Search for a chosen band gap among crystals that contain nitrogen

A band gap of 1.058 eV, within 0.100 eV, is sought among 13 crystals that contain nitrogen. Candidates are calculated one after another with PBE+D3(BJ) in Quantum ESPRESSO 7.5.

The table lists the candidates with their formation energy. The values come from earlier calculations.

| candidate | structure | formation energy (eV/atom) |
|---|---|---|
| AlGa2B3P3N3 | P-62m | -0.197 |
| Al4B4As3PN4 | P-6m2 | -0.235 |
| CuSe2C2N2 | P-1 | 0.405 |
| LiH2N | Pccn | -0.554 |
| AlPN2 | P-6m2 | 0.008 |
| LiPNF | R3m | -1.226 |
| InAlN2 | P3m1 | -0.292 |
| Al2B2SbN3 | R3m | -0.488 |
| LaSbBr2N2 | Pmm2 | -0.624 |
| LiNO3 | R3m | -0.931 |
| BaSrH3NO6 | P-6 | -1.637 |
| GaN | WC type | 0.354 |
| In2B4P3N3 | Amm2 | 0.141 |

Earlier results for crystals that contain nitrogen suggest a rule. A higher formation energy mostly comes with a smaller band gap. Candidates were chosen with this in mind.

The first candidate is AlGa2B3P3N3. Its band gap is 0.215 eV.

This is too low. A crystal with a lower formation energy is next. This is LaSbBr2N2, with a formation energy of -0.624 eV/atom. It gives 0.000 eV.

For LaSbBr2N2, the value went the wrong way. So the formation energy alone does not decide the result. The search goes on. Next, with a lower formation energy: LiPNF (-1.226 eV/atom), giving 1.137 eV.

The crystal meets the condition. The search took three runs.